For NiCu (R-3m), the pressure is changed until the density comes to 9.51 g/cm³, within 0.01 g/cm³. Method: PBEsol. Program: VASP. Runs are available only at 0, 2, 4 and 6 GPa.

Run 1 at 0 GPa gives 9.42 g/cm³. The value is too low, and pressure raises the density. So 4 GPa comes next. It gives 9.60 g/cm³. The last two runs, joined by a straight line, point to about 2.0 GPa. The closest available setting is 2 GPa, which gives 9.51 g/cm³. This is within the tolerance. The search ends.

The table below gives every run described above, in order.

```
pressure (GPa)  density (g/cm³)
0                          9.42
4                          9.60
2                          9.51
```